The question is at which thickness of a film with (001) faces the mean nearest-neighbour distance of Ag (fcc) reaches 2.855 Å, within 0.001 Å. We answer it with EAM calculations in LAMMPS 22 Jul 2025. The settings we can actually compute are 6.1, 8.1, 10.1 and 12.2 Å, and no others.

We start at 12.2 Å and get 2.869 Å.

The first run used an end of the available range and gave a value above the target. Only settings on one side remain, so 8.1 Å is run next. It gives 2.861 Å.

Right direction, too short a step. At 6.1 Å, further on, we get 2.855 Å.

That is within the tolerance, so the search stops here.